This search looks for the biaxial strain in the (100) plane at which the mean nearest-neighbour distance of Ca3ZnF8 (Cmmm) equals 2.1612 Å within 0.0020 Å. Each run is a PBE calculation in CP2K. The workflow only runs at a fixed set of settings, so I can choose among -3.6, -2.4, -1.2 and 0 % and no other values.

The run at 0 % comes first and gives 2.1687 Å. So far the result has been too high. Stretching a crystal usually moves its atoms apart, which is why I chose -2.4 % for the next run. The result was 2.1477 Å. Drawing a straight line through the last two points, I expect the target at about -0.9 %. The run at -1.2 %, the nearest setting, gives 2.1606 Å. The value is within the tolerance, which completes the search in three runs.

For reference, here are all the runs from this workflow in the order in which they were carried out.

| strain (%) | mean nearest-neighbour distance (Å) |
|---|---|
| 0 | 2.1687 |
| -2.4 | 2.1477 |
| -1.2 | 2.1606 |